Finding the biaxial strain in the (001) plane at which PtMo3 (Pm-3n) reaches a target density

Target: a density of 12.58 g/cm³ (tolerance 0.03 g/cm³) for PtMo3 (Pm-3n), to be reached by adjusting the biaxial strain in the (001) plane. Method r2SCAN, code VASP. No settings other than -2, -1, 0, +1 and +2 % can be run.

A first calculation at 0 % yields 12.91 g/cm³. Stretching a crystal usually lowers its density. With the value too high, +1 % is the next setting, and it yields 12.74 g/cm³. The last two results, joined by a straight line, reach the target at about +1.9 %. At +2 %, the nearest available setting, the result is 12.56 g/cm³. That meets the target of 12.58 g/cm³. Search complete.